We search among 10 crystals of space group P31m that contain phosphorus for one with an estimated Vickers hardness of 6.33 GPa within 0.40 GPa, computing one candidate at a time with PBEsol in VASP. Before the search starts, we list the mean nearest-neighbour distance of each candidate from earlier calculations.

| candidate | mean nearest-neighbour distance (Å) |
|---|---|
| Al3Ga3SbAs3P2 | 2.420 |
| B6Sb5P | 2.126 |
| Al6P5N | 2.172 |
| Al3Ga3Sb2As3P | 2.447 |
| B6SbP5 | 1.978 |
| Al3In3SbAs3P2 | 2.491 |
| Al6Sb2As3P | 2.457 |
| Al6SbAs3P2 | 2.428 |
| Al5GaP2N4 | 1.972 |
| Al5InP6 | 2.378 |

Among crystals of space group P31m that contain phosphorus, a larger mean nearest-neighbour distance has mostly gone together with a lower estimated Vickers hardness in earlier results, and the search makes use of this.

The search opens with Al3Ga3Sb2As3P. Its estimated Vickers hardness is 5.64 GPa. The result lies below the target. We move to a smaller mean nearest-neighbour distance and choose Al6SbAs3P2 (2.428 Å), which yields 5.70 GPa. Too low. Next comes Al3Ga3SbAs3P2, with a smaller mean nearest-neighbour distance of 2.420 Å. We obtain 6.11 GPa. This crystal matches the target of 6.33 GPa, and the search stops after three runs.